Task: search 13 crystals of space group P-6m2 that contain ruthenium for a density of 12.319 g/cm³ within 0.300 g/cm³, running LDA in VASP for one candidate at a time.

The candidates, with their known mean atomic mass:

```
candidate   mean atomic mass (u)
Ru3Ge2                      89.7
IrRu5                      116.3
Ag3Ru7                     103.1
PdIrRu2Si2                  92.8
Al3Ru3W2                    94.0
CoRu5                       94.0
LiRu6P4                     67.0
CoPdRu2Si2                  70.6
Pt3Ru3W2                   157.0
Al3Cu3Ru2                   59.2
PtRu3                      124.6
Al6NiRu                     40.2
MnRu3B2C2                   50.5
```

Guide: in earlier results for crystals of space group P-6m2 that contain ruthenium, the density is mostly higher where the mean atomic mass is higher.

1. The search begins with Pt3Ru3W2, giving 18.357 g/cm³.
2. Too high, so the next pick has a lower mean atomic mass: Ag3Ru7, 103.1 u, giving 12.307 g/cm³.

This is the one looked for. It agrees with 12.319 g/cm³ within the tolerance.